## Choosing the biaxial strain in the (001) plane for a desired band gap in H4SeCN2 (P-42_1m)

The band gap of H4SeCN2 (P-42_1m) depends on the biaxial strain in the (001) plane, and the task is to find the setting at which it equals 6.433 eV within 0.009 eV. All calculations use DD-r2SCANH in the unnamed code. Before these calculations, the structures were relaxed with a different method, HSE06+D3. It should be kept in mind that the runs are restricted to the settings 0, +1, +2 and +3 %.

Starting at 0 %, the calculation returns 6.321 eV.

The search began at one of the two extreme settings, and the value obtained there was too low. This leaves only the settings on a single side as options, and +2 % was run next. It gave 6.428 eV. This is close enough to the target to end the search, which took two runs in total.